The aim is to find the biaxial strain in the (0001) plane that brings the maximum zone-centre phonon frequency without LO shift of BN (P6_3/mmc) to 1401.4 cm⁻¹, with a tolerance of 4.0 cm⁻¹. Runs were done with rev-vdW-DF2 in VASP 6.6.1. Runs can only be performed at the following settings: -1.5, -1, -0.5 and 0 %.

Starting at -1.5 %, the result is 1430.2 cm⁻¹. -0.5 % was taken next, giving 1373.6 cm⁻¹. This follows because the first run, made at an extreme setting, was too high, so only settings on one side were left.

A linear estimate from the last two runs puts the target at about -0.99 %. The closest setting available, -1 %, was used and gives 1401.7 cm⁻¹. The result is close enough to the target of 1401.4 cm⁻¹, and three runs were needed in total.